The following runs, performed with GLLB-SC in GPAW, seek the biaxial strain in the (0001) plane that brings the band gap of WS2 (P6_3/mmc) to 1.32 eV, with a tolerance of 0.02 eV. Relaxation of the crystal structures had been carried out beforehand with PBE+D3(BJ). Calculations are available only at the following settings: 0, +1.5, +3 and +4.5 %.

Starting at 0 %, the value obtained is 1.36 eV. At the extreme setting used first, the value was too high. This leaves only the settings on one side to be tried. The run at +1.5 % gives 1.32 eV. This value meets the target of 1.32 eV within the tolerance, which concludes the search.